At which biaxial strain in the (001) plane does Zr4Cr2C3N3 (P4mm) reach a strain normal to the plane of 1.01 %, within 0.09 %? This is answered with PBE calculations in VASP 6.6.1. Only the settings -2, -1, +1 and +2 % are available for calculation.

Starting at +2 %, the result is −0.86 %. The search has so far given a value that is too low. We used the fact that a crystal that is stretched in a plane usually gets thinner across it to choose the next setting. That setting is −1 %. The result is 0.48 %. Drawing a straight line through the last two runs gives about −2.2 %. At −2 %, the nearest available setting, the result is 1.01 %. This is within the tolerance. The search is complete.